We search 10 crystals that contain germanium for a volume per atom of 23.4 Å³, with a tolerance of 0.5 Å³, calculating one candidate at a time with r2SCAN in GPAW. The table below lists the mean atomic mass of each candidate, which is already known.

| candidate | mean atomic mass (u) |
|---|---|
| Ni2Ge (P6_3/mmc) | 63.34 |
| Ge5SnN8 (R-3m) | 42.42 |
| ZrHfTi2Si2Ge2 (Pm) | 70.86 |
| Si4GeC (P3m1) | 32.83 |
| ZnAg2GeS4 (I-42m) | 60.25 |
| GeSn4C (P3m1) | 93.25 |
| NiRuGe2 (P4/mmm) | 76.26 |
| NiRh2Ge3 (P-3m1) | 80.40 |
| ZnAl2GeO6 (P-6m2) | 28.80 |
| Ge3Sn (Cc) | 84.15 |

Among crystals that contain germanium, a higher mean atomic mass has mostly gone with a larger volume per atom in earlier results. This helps us decide which candidate to try.

Our first candidate, Si4GeC, gives 17.3 Å³.

To bring the value up, we pick a crystal with a higher mean atomic mass: ZnAg2GeS4, at 60.25 u. This gives 21.5 Å³.

A linear estimate from the last two results suggests a mean atomic mass of about 72.65 u. Among those left, ZrHfTi2Si2Ge2 is nearest, with 70.86 u. Its result is 16.6 Å³.

The result for ZrHfTi2Si2Ge2 moved away from the target, against the rule of thumb, so the mean atomic mass is not all that matters. The search continues. Since the value is too low, we try GeSn4C, whose mean atomic mass is higher at 93.25 u. The result is 26.4 Å³.

A straight line through the last two results puts the target at a mean atomic mass of about 86.40 u. Of the remaining candidates, Ge3Sn comes nearest (84.15 u), and it gives 23.6 Å³.

This crystal meets the requirement, so no further candidates need to be checked.